To find the strain along [100] under uniaxial stress that brings the mean nearest-neighbour distance of Ag2SnPbS4 (C2/m) to 2.6711 Å (tolerance 0.0005 Å), we ran a series of PBEsol calculations in VASP 6.6.1. Only the settings -1.6, -0.8, 0, +0.8 and +1.6 % are accessible in the present set of runs.

A first calculation at +0.8 % results in 2.6733 Å. At this stage the result was too high. It is known that stretching a crystal usually moves its atoms apart, so 0 % was chosen next, giving 2.6708 Å. This lies within the tolerance, and the search for 2.6711 Å ended after two runs.